We want to know at which share of Cl replaced by Br the band gap of CsCl (CsCl type) reaches 6.006 eV, within 0.040 eV. We answer this with HSE06@PBE calculations in GPAW 26.7.0. The atomic positions and cell shapes had already been relaxed with PBEsol, not with the method used for these calculations. Runs are available at 0, 25, 50, 75 and 100 % and at no other settings.

At 25 %, the starting point, the calculation yields 6.330 eV.

The result is higher than wanted. Which way to move is not yet known from one run, so the next calculation is at 50 %. It gives 6.012 eV. The result is close enough to the target of 6.006 eV, and no further runs are needed.